The task is to find, among 8 crystals of space group P-43m that contain phosphorus, one whose formation energy equals -0.237 eV/atom within 0.030 eV/atom. Calculations with AM05 in SIESTA are done one candidate at a time. The table gives the mean atomic mass of each candidate. These values are known in advance.

\begin{tabular}{lr}
\hline
candidate & mean atomic mass (u) \\
\hline
B4PN3 & 14.53 \\
In4Sb3P & 106.94 \\
In4PN3 & 66.53 \\
InB3P4 & 33.89 \\
GaB3P4 & 28.26 \\
AlB3P4 & 22.91 \\
Ga4PN3 & 43.99 \\
Al4PN3 & 22.62 \\
\hline
\end{tabular}

For crystals of space group P-43m that contain phosphorus, earlier results indicate that the mean atomic mass and the formation energy tend to rise together. This informs which candidate to try. The starting candidate is InB3P4. The value obtained is 0.015 eV/atom. The value is too high. A lower mean atomic mass is called for, so B4PN3 comes next (14.53 u). The result is -0.769 eV/atom. A straight line through the last two results puts the target at a mean atomic mass of about 27.67 u. Of the remaining candidates, GaB3P4 comes nearest, at 28.26 u. It gives -0.239 eV/atom. The result matches the target of -0.237 eV/atom. This crystal is the one sought.